## The density of crystals that contain iron and the search for a target value

Which of 14 crystals that contain iron has a density of 5.016 g/cm³, within 0.300 g/cm³? To find out, the density is calculated with PBE in VASP for one candidate at a time. For every candidate we already know the mean atomic mass, as given in the following table.

```
candidate  structure  mean atomic mass (u)
LaFe3Sn2      P6/mmm                  90.6
FeCo2Pt      Heusler                  92.2
Fe3Co2Rh        Pmma                  64.7
SrFeC2N       P4/mmm                  36.3
MnFe2Ni2        I4mm                  56.8
ZnFeCoSi       F-43m                  52.1
KFeS2           C2/c                  39.8
FeNiSi2O6        R-3                  26.7
TaFe3          Fm-3m                  87.1
AlFe3          Fm-3m                  48.6
Fe4TeS7           R3                  47.9
Fe2PCl         P-4m2                  44.5
FeAs            Pnma                  65.4
Mn2FeSn      Heusler                  71.1
```

For crystals that contain iron, earlier results indicate that the density is mostly higher where the mean atomic mass is higher. The choice of candidates follows this trend.

We begin with MnFe2Ni2, whose density comes out at 8.726 g/cm³. Since the value is too high, we choose FeNiSi2O6, which has a lower mean atomic mass of 26.7 u. The calculation yields 4.073 g/cm³. Drawing a straight line through the last two results, we expect the target near a mean atomic mass of 32.8 u. The closest remaining candidate is SrFeC2N (36.3 u), which yields 4.763 g/cm³. This is close enough to the target of 5.016 g/cm³, so this is the crystal we set out to find.